# Screening crystals of space group P6/mmm for a target formation energy

Task: find which of 13 crystals of space group P6/mmm has a formation energy of −0.7322 eV/atom, within 0.0300 eV/atom. The formation energy is calculated for one candidate at a time with RPA@r2SCAN in VASP. Crystal structures come from a prior relaxation with r2SCAN.

The following table gives the mean atomic mass of every candidate, known in advance.

| candidate | mean atomic mass (u) |
|---|---|
| ScGa2 | 61 |
| ScAl2 | 33 |
| MoB2 | 39 |
| VB2 | 24 |
| HfGa2 | 106 |
| BaAu5 | 187 |
| BaSn5 | 122 |
| NbMoB4 | 39 |
| ScB2 | 22 |
| WB2 | 68 |
| TiCu2 | 58 |
| NbB2 | 38 |
| Cu2Mo | 74 |

Within crystals of space group P6/mmm, candidates with a higher mean atomic mass have mostly shown a higher formation energy in earlier results, which directs the selection.

MoB2 comes first and gives −0.2713 eV/atom.

This is too high, so the next candidate has a lower mean atomic mass: ScB2, with 22 u. It gives −0.8765 eV/atom.

The last two results give a linear estimate of about 26 u for the mean atomic mass, so VB2, at 24 u, is next. It gives −0.7160 eV/atom.

This crystal is the one sought, and the search ends.